## Selecting from crystals of space group Pmmm by maximum atomic spin moment

The search covers 8 crystals of space group Pmmm and looks for a maximum atomic spin moment of 3.1 μB, allowing 0.1 μB. Candidates are calculated singly with PBEsol, using GPAW. The table below lists the volume per atom of each candidate, as known from earlier calculations.

| candidate | volume per atom (Å³) |
|---|---|
| Fe2CoPt | 12.26 |
| MnFe2Ni2Pt3 | 12.90 |
| Fe2CoPd | 12.19 |
| MnCdTe2 | 24.94 |
| MnFeCo5Pt | 11.32 |
| Fe2CoNi | 10.88 |
| Co3Ni2Ru | 11.00 |
| Mn2Zn4FePt | 13.07 |

In earlier results for crystals of space group Pmmm, crystals whose volume per atom is larger mostly have a maximum atomic spin moment that is larger, which serves as a guide for the selection.

The first calculation, for Fe2CoPt, yields 2.6 μB.

The result falls short of the target, so the search moves to Mn2Zn4FePt, whose volume per atom of 13.07 Å³ is larger. It gives 3.1 μB.

This crystal is therefore the one the search was looking for, and the search ends after two runs.